Our target is a strain normal to the plane of -1.72 % for In5AsP4 (I-4m2), within 0.20 %. We vary the biaxial strain in the (001) plane and calculate each setting with PBE+D4 in CP2K. We restrict the search to -1.5, -0.75, +0.75 and +1.5 %, since the setup allows runs at these settings only.

Our first run uses -0.75 % and returns 0.84 %.

The result so far is too high. Since a crystal that is stretched in a plane usually gets thinner across it, the search moves to +1.5 %, which gives -1.73 %.

This is within the tolerance, so the search ends.